Here we search for an effective electron mass of 0.514 mₑ, within 0.020 mₑ, among 11 crystals of four elements. Candidates are calculated one at a time with LDA in GPAW. Before these calculations, all structures were relaxed with PBEsol. For each candidate, the band gap is known from earlier calculations, as shown in the table.

```
candidate   structure  band gap (eV)
RbNaMg2F6      P4/mmm            6.4
Mg3Zn2CdO6         P1            1.6
SrCaSn2O6       Fm-3m            1.4
Al4GaInAs6       P3m1            0.5
Al3SbAsP           Cm            0.8
BaSrHf2O6         R3m            3.5
RbMg4ScAs4       P2/m            0.3
Al2Ga3InP6      P-4m2            1.3
Mg3Cd3SeS5       P3m1            1.5
AlCd2CuTe4      I-42m            0.7
SrCdS2O8         Amm2            2.9
```

Earlier results for crystals of four elements show that those with a larger band gap mostly have a larger effective electron mass. We use this to guide the choice.

1. The first candidate is Al4GaInAs6, and its effective electron mass comes out as 0.076 mₑ.
2. We need a higher result, which points to a larger band gap. BaSrHf2O6, with 3.5 eV, gives 0.462 mₑ.
3. Too low. Next is RbNaMg2F6, whose band gap is larger, at 6.4 eV. Its result is 0.516 mₑ.

This lies within the tolerance of the target, so we have found our crystal.